### Finding the biaxial strain in the (001) plane at which MoTeSe (Pm) reaches a target volume per atom

We seek the biaxial strain in the (001) plane at which the volume per atom of MoTeSe (Pm) reaches 22.98 Å³ within 0.02 Å³, using calculations with r2SCAN+D3(BJ) in VASP. The accessible settings are limited to -1.5, -1, -0.5 and 0 %.

Starting at 0 %, the result is 23.29 Å³. The current value is too high, and stretching a crystal usually gives it more volume. Accordingly, -1 % is tried next and yields 23.10 Å³. A straight line through the last two runs reaches the target at about -1.63 %. The nearest available setting, -1.5 %, gives 22.99 Å³. The result matches the target of 22.98 Å³ within tolerance, and no further runs are needed.